# A crystal of required electron affinity, sought among films with (110) faces

This entry seeks a crystal with an electron affinity of 3.47 eV, within 0.09 eV, among 12 films with (110) faces. Each candidate is calculated in turn with PBEsol, using GPAW. The band gap of each candidate is known from earlier calculations and is listed below.

| candidate | crystal structure | film | band gap (eV) |
|---|---|---|---|
| CaTe(110) | rock salt | 4.5 Å | 2.245 |
| InAs(110) | zinc blende | 8.6 Å | 0.848 |
| TiO2(110) | I4_1/amd | 6.7 Å | 2.208 |
| Ge(110) | Ia-3 | 4.9 Å, H-capped | 1.391 |
| BaS(110) | rock salt | 11.2 Å | 1.543 |
| Ge3Sn(110) | C2/m | 8.0 Å, H-capped | 1.097 |
| LiGaSe2(110) | I-42d | 8.3 Å | 2.339 |
| CuBS2(110) | I-42d | 5.3 Å | 1.085 |
| AlAs(110) | zinc blende | 6.0 Å | 0.226 |
| CaHF(110) | half-Heusler | 5.7 Å | 3.729 |
| GaCuSe2(110) | I-42d | 11.9 Å | 0.906 |
| GePbSeS(110) | Pmn2_1 | 7.6 Å | 0.625 |

The choice is guided by earlier results for films with (110) faces, in which a larger band gap is mostly accompanied by a smaller electron affinity.

1. CaHF(110) is taken first. Its electron affinity is 0.86 eV.
2. The value lies below the target, so BaS(110), whose band gap of 1.543 eV is smaller, is calculated next, giving 2.20 eV.
3. The result falls short of the target. The next candidate is therefore GePbSeS(110), whose band gap is smaller at 0.625 eV, and it yields 3.66 eV.
4. A straight line through the last two results puts the target at a band gap of about 0.744 eV. Of the candidates left, InAs(110) comes nearest (0.848 eV), and it gives 4.07 eV.
5. The result for InAs(110) moved away from the target, against the rule of thumb, so the band gap evidently does not decide the matter alone. With the result above the target, Ge(110) follows, having a band gap of 1.391 eV, which is larger. Its result is 3.44 eV.

With the target of 3.47 eV met within the tolerance, the search ends here, after five runs, with this crystal.